The search covers 12 crystals that contain ruthenium, and ends when a candidate with a density of states near the Fermi level of 0.716 states/eV per atom, within 0.040 states/eV per atom, is found. Each optB88-vdW calculation is done in SIESTA. These calculations start from structures that had already been relaxed with PBE.

Each candidate's mean atomic mass is available beforehand and is given in the table.

| candidate | mean atomic mass (u) |
|---|---|
| Sr2NbRuO6 (I4/m) | 46.52 |
| AlGaCoRu (P4mm) | 64.18 |
| Zr2Ni2IrRuSi4 (C222) | 70.55 |
| Al2RuB6 (R-3m) | 24.43 |
| Ba2TaRuO6 (Fm-3m) | 65.27 |
| AlCoRuGe (P4mm) | 64.90 |
| Sc2CoRuO6 (C2/m) | 34.59 |
| Co2RhRu (P4/mmm) | 80.46 |
| ZrRuPb2O6 (I4/m) | 70.27 |
| AlInCoRu (P4mm) | 75.45 |
| RuOs (Cmmm) | 145.65 |
| Ba2ZrRuO6 (Fm-3m) | 56.29 |

Earlier results for crystals that contain ruthenium show that those with a higher mean atomic mass mostly have a higher density of states near the Fermi level, which guides the choice of candidate. AlGaCoRu is tried first and gives 0.595 states/eV per atom. The value is below the target. The next candidate has a higher mean atomic mass: Zr2Ni2IrRuSi4, at 70.55 u, which gives 0.520 states/eV per atom. Against expectation, the value for Zr2Ni2IrRuSi4 is further from the target, so the mean atomic mass is only part of the picture. As the result is too low, the search moves to a higher mean atomic mass, choosing Co2RhRu (80.46 u). This gives 1.353 states/eV per atom. On a linear estimate, the target corresponds to a mean atomic mass near 72.88 u. Among the remaining crystals AlInCoRu is closest, at 75.45 u, and its result is 0.735 states/eV per atom. The search is complete after four runs, as this is the crystal sought.